# Finding the biaxial strain in the (0001) plane that gives AlN (wurtzite) a chosen in-plane stress

Here the task is to find the biaxial strain in the (0001) plane that brings the in-plane stress of AlN (wurtzite) to 3.211 GPa, with a tolerance of 0.700 GPa. The runs are done with PET-OMAD-S+D3(BJ) in UPET. For this question I work with the settings -1.5, -0.75, +0.75 and +1.5 % only, because those are the ones at which a run can be done.

At +1.5 % I obtain 6.221 GPa. The value so far is too high. Since more stretching needs more tensile stress, I move to -0.75 %, which gives -3.663 GPa. A linear estimate based on the last two runs points to about +0.81 %. At +0.75 %, the nearest available setting, the result is 3.254 GPa. This is close enough to the target of 3.211 GPa, and the search ends after three runs.